# Finding the biaxial strain in the (010) plane that gives LuGaAsP (Pmm2) a target volume per atom

Problem: find the biaxial strain in the (010) plane for which the volume per atom of LuGaAsP (Pmm2) is 26.287 Å³, within 0.050 Å³. Method: calculations with PBE, carried out in SIESTA 5.4.2. The available settings are -1.6, -0.8, 0, +0.8 and +1.6 %, and no other values can be run.

At 0 %, the first calculation gives 26.772 Å³.

It is known that stretching a crystal usually gives it more volume. Since the value so far is too high, this points the search toward -0.8 %, and that setting gives 26.541 Å³.

From a straight line through the two latest points, the target should be near -1.68 %. At -1.6 %, the nearest possible setting, we get 26.317 Å³.

Since this value lies within the tolerance, no further run is needed.

The runs described so far are summarised in the following table, in the order they were made.

```
strain (%)	volume per atom (Å³)
0	26.772
-0.8	26.541
-1.6	26.317
```